# A target Young's modulus among crystals that contain sulfur

To find which of 12 crystals that contain sulfur has a Young's modulus of 61.51 GPa within 2.00 GPa, we run PBEsol calculations in VASP, one candidate at a time. The volume per atom of every candidate is already known from earlier calculations. The table below collects these values.

```
candidate   structure  volume per atom (Å³)
Ga2TeS2        I4_1md                 25.12
NaLi5S3          Imm2                 16.52
NiS         rock salt                 12.61
TlCu2S2        I4/mmm                 18.29
Al2GaAg3S6       P31m                 18.03
Cd3TeSeS         Imm2                 28.94
AlCuS2         Pmn2_1                 18.19
Zn5CdTe5S        P3m1                 27.43
Cs4SeS4         P-43m                 36.76
GaInS2         Pmn2_1                 21.36
Li2S3          Cmc2_1                 18.06
BaCa3S4         Pm-3m                 25.24
```

The choice is guided by earlier results for crystals that contain sulfur: those whose volume per atom is larger mostly have a Young's modulus that is lower.

We begin with Al2GaAg3S6, whose Young's modulus comes out as 87.41 GPa.

Too high, so a larger volume per atom is called for. The next choice is Ga2TeS2, at 25.12 Å³, and it yields 48.19 GPa.

The last two results, joined by a straight line, suggest a volume per atom of about 22.71 Å³. The closest remaining match is GaInS2, with 21.36 Å³, giving 61.92 GPa.

That settles it: this is the crystal the search set out to find.